The question here is at which biaxial strain in the (001) plane the mean nearest-neighbour distance of ZnSnTeC (I2_12_12_1) reaches 2.292 Å, within 0.002 Å. Calculations with PET-OMat-S in UPET are used to answer it. Only the settings -2, -1, 0, +1 and +2 % were available for the runs.

At 0 %, the first run yields 2.307 Å.
It is known that stretching a crystal usually moves its atoms apart. With the present value too high, the next run therefore uses -1 %, which yields 2.296 Å.
Although the last step moved toward the target, it fell short, and -2 % is tried next, giving 2.286 Å.
Between the neighbouring settings -2 % and -1 %, the results bracket the target of 2.292 Å without either falling inside the tolerance. The search therefore finds no suitable setting. Closest is -1 %, which gives 2.296 Å, and a straight line between the two results meets the target at about -1.4 %.